This search determines the biaxial strain in its plane that gives Mo2Se3S (single layer) a band gap of 2.16 eV within 0.01 eV. Each run is an HSE06@PBE calculation in GPAW. The crystal structures were relaxed with PBEsol before these calculations. The available settings are limited to 0, +0.75, +1.5 and +2.25 %.

A first run at +1.5 % yields 2.01 eV.

A second run at +2.25 % is needed to establish the direction, since the first value is too low. It gives 1.92 eV.

A linear estimate based on the last two runs gives roughly +0.25 %. The next run uses 0 %, nearest to that, and yields 2.16 eV.

With 2.16 eV at 0 %, the target is reached. In total, three runs were needed.